This study seeks the biaxial strain in the (0001) plane that brings the density of HfCrSb2 (P-3m1) to 9.040 g/cm³, within 0.009 g/cm³, by means of PBEsol calculations with VASP 6.6.1. Calculations could be carried out only at -1, 0, +1 and +2 %.

The search starts at 0 % and returns 9.099 g/cm³.

The value obtained so far is too high. Since stretching a crystal usually lowers its density, the next run used +1 %, which gave 9.040 g/cm³. With this result inside the tolerance, the search is complete after two runs in total.